The aim is a crystal with a surface energy of 0.473 J/m², within 0.030 J/m², chosen from 13 films that contain cadmium. Candidates are calculated one by one with r2SCAN in the unnamed plane-wave code. Here is the mean nearest-neighbour distance of each candidate, as found in earlier calculations.

| candidate | crystal structure | film | mean nearest-neighbour distance (Å) |
|---|---|---|---|
| MgCd2O3(11-20) | P3m1 | 5.2 Å | 2.0041 |
| Cd3Hg2Se2S3(11-20) | R3m | 4.3 Å | 2.4925 |
| Zn2CdHg3Se3S3(10-10) | P31m | 12.4 Å | 2.4184 |
| CdF2(111) | fluorite | 12.7 Å | 2.3333 |
| Zn2Cd3Te3S2(11-20) | R3m | 4.3 Å | 2.4972 |
| ZnCd2Hg3Te3S3(010) | Cm | 19.5 Å | 2.5267 |
| ZnCdSe2(11-20) | R3m | 6.2 Å | 2.4588 |
| ScInCdO4(11-20) | R3m | 8.5 Å | 2.0823 |
| InCdSbS(11-20) | R3m | 6.6 Å | 2.5889 |
| InCdAgSe3(010) | Cm | 8.5 Å | 2.5742 |
| Mg2CdHgTe4(11-20) | P3m1 | 9.2 Å | 2.7609 |
| Cd4HgTe4Se(100) | Imm2 | 9.1 Å | 2.7223 |
| CdGeAs2(110) | I-42d | 12.6 Å | 2.4709 |

Within films that contain cadmium, earlier results point to a trend: the mean nearest-neighbour distance and the surface energy mostly move in opposite directions. I choose the next candidate with this in mind.

To begin, I calculate ZnCd2Hg3Te3S3(010) and obtain a surface energy of 0.207 J/m². Too low, then. I move to CdF2(111), whose mean nearest-neighbour distance is smaller at 2.3333 Å, and get 0.476 J/m². The result lies within the tolerance of the target, which makes this the crystal I wanted.